Tuning the minimum direct gap of MgO (rock salt) by biaxial strain in the (111) plane

Find the biaxial strain in the (111) plane at which MgO (rock salt) has a minimum direct gap of 4.846 eV, within 0.040 eV. The runs use PBEsol in VASP. Only the settings -1.5, 0, +1.5 and +3 % can be used for runs.

Run 1, at 0 %, gives 4.650 eV. This is too low, and one run cannot show which way to go, so a second run is made at -1.5 %. It gives 4.832 eV. The result meets the target 4.846 eV within the tolerance, so no further run is needed.